Our question is which of 15 crystals of space group Amm2 has an effective hole mass of 0.295 mₑ, allowing a tolerance of 0.060 mₑ. We calculate the effective hole mass with r2SCAN in VASP 6.6.1, one candidate after another. For these calculations we started from crystal structures that had been relaxed with PBE. The minimum direct gap of each candidate is already known from earlier calculations, and the table below lists it.

```
candidate	minimum direct gap (eV)
KZr2BiO6	4.3
Al4AsP3	1.8
Zn3CdS4	2.1
Zn3CdTe4	1.3
MgTa2SnO8	2.8
ScNbSn2O6	2.8
Mg2Cd2Te3Se	1.6
Si14GeSn	0.8
Ga3AlAs4	0.8
Sr2TiSnO6	3.7
NaLaHf2S6	1.8
KScHf2O6	4.1
Zn3CdO4	0.6
KLaZr2O6	4.1
ZnBe3O4	4.1
```

Earlier results for crystals of space group Amm2 show that those with a larger minimum direct gap mostly have a larger effective hole mass as well, and we can use this to guide our choice. A first calculation for NaLaHf2S6 gives 0.739 mₑ. The result is too high. Following our rule, we turn to Si14GeSn, which has a smaller minimum direct gap of 0.8 eV, and obtain 0.202 mₑ. That falls short of the target, so we move to a larger minimum direct gap and calculate Zn3CdTe4 (1.3 eV). The result is 0.223 mₑ. Since the result is too low, the next candidate should have a larger minimum direct gap. Mg2Cd2Te3Se, at 1.6 eV, gives 0.341 mₑ. Since this result falls within the tolerance, we have found the crystal that matches 0.295 mₑ, after four runs.